Selecting from crystals that contain copper by mean nearest-neighbour distance

Candidates from 11 crystals that contain copper are calculated one by one with PBEsol in VASP until one has a mean nearest-neighbour distance of 2.531 Å within 0.020 Å. The table gives the known mean atomic mass of each candidate.

| candidate | structure | mean atomic mass (u) |
|---|---|---|
| CaZn3Cu2 | P6/mmm | 61 |
| AlCuIr2 | P4/mmm | 119 |
| Cu3Ru | Cu3Au type | 73 |
| Cu3Ir | Pmm2 | 96 |
| In8Cu5Au3 | P-3m1 | 114 |
| Mn3CuN | P-4m2 | 48 |
| TiCu3 | Fm-3m | 60 |
| BaCuSeF | P4/nmm | 75 |
| Cu2ZnSnS4 | I-42m | 55 |
| MnCuB8 | C2/m | 20 |
| Mn2Cu2PbAs | P4mm | 87 |

Since earlier results for crystals that contain copper show that a higher mean atomic mass mostly goes with a larger mean nearest-neighbour distance, the choice follows this trend.

The first candidate, Mn3CuN, gives 2.014 Å. Since the result is too low, we turn to a higher mean atomic mass and take Cu3Ir (96 u). It gives 2.548 Å. It is thus the crystal sought, identified after two runs.